### The minimum direct gap of crystals of three elements: a targeted search

Calculations with HSE03 in VASP are used to identify which of 10 crystals of three elements has a minimum direct gap of 1.6 eV, within 0.1 eV. The candidates are treated one at a time. The calculations were performed on structures relaxed beforehand with PBE.

The following table gives the mean atomic mass of every candidate, which is known in advance.

```
candidate  structure  mean atomic mass (u)
K5NaS3         P-62m                  35.0
RbAgI2         P-3m1                 111.8
ScInN2        P4/mmm                  46.9
In2TlP3        I-4m2                  87.8
Ge2TeS            Cm                  76.2
Mg2As2O7        C2/m                  28.2
HgCdTe2         P3m1                 142.1
ZrSiO4          Cmmm                  30.6
Ga8SbP7           Cm                  56.0
Sc5AlN6         P31m                  28.0
```

Within crystals of three elements, earlier results show a smaller minimum direct gap mostly accompanying a higher mean atomic mass, which guides the selection.

1. For Ge2TeS, the first candidate, the calculated minimum direct gap is 0.9 eV.
2. With the value too low, Ga8SbP7 is chosen next for its lower mean atomic mass of 56.0 u. Its result is 1.1 eV.
3. Since the value is too low, a candidate with a lower mean atomic mass follows, namely ScInN2 with 46.9 u. The calculation gives 1.6 eV.

This crystal is the one looked for, and no further candidates need to be examined.